The question is at which strain along [110] under uniaxial stress the mean nearest-neighbour distance of GaIn7Sb8 (P-4m2) reaches 2.8065 Å, within 0.0005 Å. Calculations with r2SCAN in VASP are used to answer it. Runs can be carried out at -1.6, -0.8, 0, +0.8 and +1.6 %, and at no other setting.

A first run at +0.8 % gives 2.8132 Å.

So far the value is too high. The relevant fact is that stretching a crystal usually moves its atoms apart. Accordingly, -0.8 % is tried next. Its result is 2.8090 Å.

Fitting a straight line through the last two runs suggests about -1.75 %. At -1.6 %, the nearest available setting, the value is 2.8068 Å.

The target of 2.8065 Å is thus met within the tolerance. The search ends after three runs.